The task is to find, among 13 films that contain tellurium, one whose minimum direct gap is 2.032 eV within 0.060 eV. Calculations use PBEsol in VASP, one crystal at a time.

The mean nearest-neighbour distance of each candidate, known from earlier calculations:

```json
[
  {"candidate": "Pb3TeSe2(110)", "crystal structure": "P2/m", "film": "7.6 Å", "mean nearest-neighbour distance (Å)": 2.8651},
  {"candidate": "Bi3SbTe3S3(010)", "crystal structure": "Cm", "film": "6.3 Å", "mean nearest-neighbour distance (Å)": 2.6514},
  {"candidate": "HgTe(110)", "crystal structure": "–", "film": "12 Å, Te at the surface", "mean nearest-neighbour distance (Å)": 2.7788},
  {"candidate": "MgCdTe2(11-20)", "crystal structure": "R3m", "film": "9.2 Å", "mean nearest-neighbour distance (Å)": 2.7539},
  {"candidate": "Cd2TeSe(100)", "crystal structure": "Pmn2_1", "film": "4.4 Å", "mean nearest-neighbour distance (Å)": 2.6152},
  {"candidate": "ZnCdTe2(11-20)", "crystal structure": "R3m", "film": "4.4 Å", "mean nearest-neighbour distance (Å)": 2.6119},
  {"candidate": "ZnCd2Te2Se(11-20)", "crystal structure": "P3m1", "film": "8.8 Å", "mean nearest-neighbour distance (Å)": 2.6026},
  {"candidate": "Mg3HgTe2S2(11-20)", "crystal structure": "P3m1", "film": "6.5 Å", "mean nearest-neighbour distance (Å)": 2.5060},
  {"candidate": "Ge2BiSbTe5(010)", "crystal structure": "Cm", "film": "6.1 Å", "mean nearest-neighbour distance (Å)": 2.7600},
  {"candidate": "Sc2GeTe4(100)", "crystal structure": "I-4m2", "film": "5.8 Å", "mean nearest-neighbour distance (Å)": 2.7596},
  {"candidate": "AgAuTe(100)", "crystal structure": "Cmcm", "film": "4.4 Å", "mean nearest-neighbour distance (Å)": 2.6201},
  {"candidate": "Bi2Sb2Te3Se3(010)", "crystal structure": "C2/m", "film": "8.4 Å", "mean nearest-neighbour distance (Å)": 2.7224},
  {"candidate": "ZnHg4Te5(11-20)", "crystal structure": "R3m", "film": "4.5 Å", "mean nearest-neighbour distance (Å)": 2.6934}
]
```

Earlier results for films that contain tellurium show that those with a larger mean nearest-neighbour distance mostly have a smaller minimum direct gap. This guides the choice here.

1. For Ge2BiSbTe5(010), the first candidate, the result is 0.661 eV.
2. That is too low, so a crystal with a smaller mean nearest-neighbour distance is next: Mg3HgTe2S2(11-20), at 2.5060 Å. It gives 2.056 eV.

This is the crystal that was sought, and the search ends.